Among 15 films with (110) faces, we search for one with an electron affinity of 3.570 eV within 0.100 eV, calculating each candidate separately with r2SCAN in VASP. These values were computed on structures relaxed beforehand with PBEsol. The band gap of each candidate is known from earlier calculations and is listed in the table below.

| candidate | crystal structure | film | band gap (eV) |
|---|---|---|---|
| InP(110) | – | 8 Å, P at the surface | 1.6 |
| ZrSiO4(110) | F-43m | 11.7 Å | 1.6 |
| La2YCu3O6(110) | C2/m | 3.6 Å | 2.1 |
| InAs(110) | – | 13 Å, As at the surface | 0.9 |
| MoSnO4(110) | I4_1md | 4.7 Å | 3.0 |
| SnC(110) | zinc blende | 7.1 Å, H-capped | 2.5 |
| GaP(110) | zinc blende | 11.5 Å | 1.4 |
| CdTe(110) | zinc blende | 4.6 Å | 2.4 |
| MgSiAs2(110) | I-42d | 6.3 Å | 0.6 |
| Zr3Sn3Te2S10(110) | – | 8 Å, Te at the surface | 0.5 |
| Ba2PtH6(110) | Cmce | 8.2 Å | 2.3 |
| CaH2(110) | fluorite | 17.1 Å | 0.9 |
| Y2Sc3N5(110) | I4/mmm | 4.7 Å | 0.9 |
| GaAs(110) | zinc blende | 4.0 Å | 1.8 |
| CsRbCl2(110) | P4/mmm | 13.5 Å | 5.3 |

Here we rely on earlier results for films with (110) faces, in which a larger band gap mostly goes together with a smaller electron affinity.

1. The first candidate is CdTe(110), whose electron affinity comes out as 3.152 eV.
2. Too low, then. Next is La2YCu3O6(110), whose band gap of 2.1 eV is smaller, and it yields 1.985 eV.
3. Against the rule of thumb, the result for La2YCu3O6(110) moved away from the target, so band gap is not all that counts. The search continues. To bring the value up, the next candidate has a smaller band gap: MgSiAs2(110) (0.6 eV). It returns 4.729 eV.
4. The last two results, joined by a straight line, point to a band gap of about 1.2 eV. Nearest among those left is GaP(110) (1.4 eV), which yields 4.182 eV.
5. Too high, then. Next is GaAs(110), whose band gap of 1.8 eV is larger, and it yields 3.625 eV.

Here we have found the crystal in question, and no further run is needed.